Goal: find the biaxial strain in its plane at which the mean nearest-neighbour distance of SnPbO2 (single layer) reaches 2.3007 Å, within 0.0020 Å. Calculations with PBE in VASP answer this. Calculations are available at 0, +1, +2 and +4 % and at no other settings.

First run at 0 % gives 2.2911 Å.
Current result too low, and stretching a crystal usually moves its atoms apart, so the search moves to +2 %. Result: 2.3110 Å.
A linear estimate from the last two runs points to about +1.0 %. The closest available setting, +1 %, gives 2.3011 Å.
Done. At +1 % the result is 2.3011 Å, within range of 2.3007 Å, after three runs.

All runs above, in order of execution:

```
strain (%)	mean nearest-neighbour distance (Å)
0	2.2911
2	2.3110
1	2.3011
```